Adjusting the thickness of a film with (11-20) faces to reach a target minimum direct gap in CdS (wurtzite)

For CdS (wurtzite), the aim was to find the thickness of a film with (11-20) faces at which the minimum direct gap reaches 2.009 eV, to within 0.020 eV. The calculations were made with PBEsol in GPAW. The calculations can only be carried out at 6.2, 8.3, 10.3 and 12.4 Å, so the answer is limited to these settings.

The starting point was 10.3 Å, where the result was 1.704 eV.

The result is too low, but a single run cannot indicate the direction. A second run at 6.2 Å gave 2.016 eV.

With this result the target is met within the tolerance, after two runs.